We have 13 crystals of space group I4_1/amd and want one with a density of 3.96 g/cm³, give or take 0.30 g/cm³. The density is obtained from PET-OMat-S calculations in UPET, for one candidate after another. For each candidate the mean atomic mass is known in advance, as shown in the following table.

\begin{tabular}{lr}
\hline
candidate & mean atomic mass (u) \\
\hline
CeO2 & 57 \\
ZrSiS4 & 41 \\
AgSbS2 & 73 \\
WMo & 140 \\
LuAgS2 & 87 \\
BaWO4 & 64 \\
TiSiS4 & 34 \\
ScAlN2 & 25 \\
TmVO4 & 47 \\
Mo2N & 69 \\
HfSiS4 & 56 \\
AlAg & 67 \\
BaSi2 & 64 \\
\hline
\end{tabular}

Among crystals of space group I4_1/amd, a higher mean atomic mass has mostly gone together with a higher density in earlier results, and we use this to choose. We calculate LuAgS2 first and obtain 6.73 g/cm³. That is too high, so next we take a crystal with a lower mean atomic mass: BaWO4, whose mean atomic mass is 64 u. It gives 5.25 g/cm³. To bring the value down, we pick CeO2, whose mean atomic mass of 57 u is lower. This yields 5.23 g/cm³. The result lies above the target. We therefore move to TmVO4, with a lower mean atomic mass of 47 u, and obtain 5.90 g/cm³. The result for TmVO4 runs against the guide and away from the target, which shows that the mean atomic mass alone does not settle the matter. The search continues. To bring the value down, we pick ScAlN2, whose mean atomic mass of 25 u is lower. This yields 4.09 g/cm³. This result is within the tolerance of the target value, so the search stops, having needed five runs.